Using the unnamed code with PBEsol, we search for the biaxial strain in the (001) plane that gives SiCN2 (Pmn2_1) a band gap of 1.50 eV, accepting any result within 0.01 eV of this value. Runs are available at 0, +1, +2 and +3 % and at no other setting.

At 0 %, the starting point of the search, the result is 1.37 eV. The extreme setting used in the first run produced a value that was too low, which leaves only one side of the range open. The run with +1 % follows and gives 1.39 eV. The last step went in the right direction but not far enough, so we continue further to +2 %, which gives 1.43 eV. From a straight line through the last two points, the target should lie at about +3.8 %. The closest setting that can be used is +3 %, which yields 1.49 eV. That is close enough to the target, so the search stops at this point, having taken four runs.

Below, the runs are listed one by one in the order in which they were made.

| strain (%) | band gap (eV) |
|---|---|
| 0 | 1.37 |
| 1 | 1.39 |
| 2 | 1.43 |
| 3 | 1.49 |